We determine the strain along [110] under uniaxial stress for which the transverse strain of CsKTeCl6 (F-43m) equals -0.327 % within 0.050 %, and we do so by running PBE calculations in SIESTA. For this question, the available settings are -2, -1, +1 and +2 %, and we cannot compute any values in between.

The first run, at +2 %, gives -0.493 %. So far the result is too low. We know that a crystal that is stretched in one direction usually shrinks across it. This points to +1 %, which yields -0.324 %. The search stops here, with two runs in total, because this value matches -0.327 % closely enough.